**Tuning the uniaxial stress of WMoTe3S (P3m1) through the strain along [1-100] under uniaxial stress**

To find the strain along [1-100] under uniaxial stress at which WMoTe3S (P3m1) has a uniaxial stress of -3.25 GPa, within 0.30 GPa, a series of rVV10 calculations was run in the unnamed code. Only the settings -2.4, -1.2, +1.2 and +2.4 % were available for the runs.

A first calculation at +2.4 % returns 2.85 GPa. At this point the result is too high. It is known that more stretching needs more tensile stress. This points the search toward +1.2 %, where the value is 1.47 GPa. According to a straight line through the previous two runs, the target lies at about -2.9 %. At -2.4 %, the setting closest to this, the calculation gives -3.30 GPa. This is within the tolerance of the target, so the search ends here.